Objective: the strain along [11-20] under uniaxial stress at which LiNbO2 (P6_3/mmc) has a minimum direct gap of 1.84 eV, to within 0.01 eV. Method: r2SCAN as implemented in the unnamed code. Calculations are available only at the following settings: -3, -2, -1 and 0 %.

At -3 %, the initial calculation yields 1.66 eV. With the first result, obtained at the end of the range, lying below the target, the remaining candidates all lie on one side. -2 % follows and yields 1.71 eV.

From a straight line through the last two runs, the target lies at about +0.6 %. The run at 0 %, the closest available setting, gives 1.84 eV. This meets the target of 1.84 eV within tolerance, and the search stops.